At which biaxial strain in the (001) plane does the mean nearest-neighbour distance of Cd2TeSe (P-4m2) come to 2.7368 Å, within 0.0010 Å? The question is addressed by calculations with PBE, carried out in VASP 6.6.1. Because the runs were restricted to -4.5, -3, -1.5 and 0 %, intermediate settings are not considered here.

Starting at 0 %, the calculation returns 2.7465 Å. Given that stretching a crystal usually moves its atoms apart, and that the present value is too high, the setting −3 % follows. Its result is 2.7275 Å.

A linear estimate based on the last two results gives about −1.5 %. At −1.5 %, the nearest available setting, the value is 2.7368 Å. That value is acceptable, and the search is complete.

A complete record of the runs, in the order they were made, is given below.

| strain (%) | mean nearest-neighbour distance (Å) |
|---|---|
| 0 | 2.7465 |
| −3 | 2.7275 |
| −1.5 | 2.7368 |